For K2SeBr6 (Fm-3m), the strain along [110] under uniaxial stress giving a volume per atom of 28.31 Å³ within 0.02 Å³ is located by calculations with LDA in VASP. Runs can be performed at -2, -1, 0, +1 and +2 %, and at no other setting.

The first run, at 0 %, gives 28.56 Å³.

It is known that stretching a crystal usually gives it more volume. As the value was too high, the search moved to −2 %, and the result was 28.32 Å³. The result agrees with the target of 28.31 Å³ within the tolerance, so no further runs were made.